Required biaxial strain in the (001) plane for a target mean nearest-neighbour distance in Ba2ZrHfO6 (Fm-3m)

For Ba2ZrHfO6 (Fm-3m), which biaxial strain in the (001) plane gives a mean nearest-neighbour distance of 2.2215 Å within 0.0020 Å? Calculations with PBEsol in VASP answer this. Results can be obtained only for -3, -2, -1 and 0 %.

We begin at 0 % and get 2.2529 Å.

The value so far is too high. Since stretching a crystal usually moves its atoms apart, the next setting is -1 %. It gives 2.2368 Å.

A linear estimate puts the target near -2.0 %. The run at -2 %, the nearest available, gives 2.2208 Å.

The result is close enough to 2.2215 Å. The search ends here, after three runs.